# Adjusting biaxial strain in the (001) plane to reach a chosen minimum direct gap in ScHf2TaO8 (I-4)

The minimum direct gap of ScHf2TaO8 (I-4) should come to 5.478 eV (tolerance 0.010 eV). The biaxial strain in the (001) plane is varied, and each setting is calculated with HSE06 in VASP 6.6.1. The crystal structures were relaxed beforehand with PBEsol. The available settings are 0, +1, +2 and +3 %, and no others can be run.

Run 1, at 0 %, yields 5.581 eV. First run used the outermost setting, and the value was too high. That leaves settings on one side only. Next: +2 %, which gives 5.378 eV.

Drawing a straight line through the two latest results points to roughly +1.0 %. At +1 %, the nearest setting, the value is 5.472 eV. This meets the target of 5.478 eV. Search ends.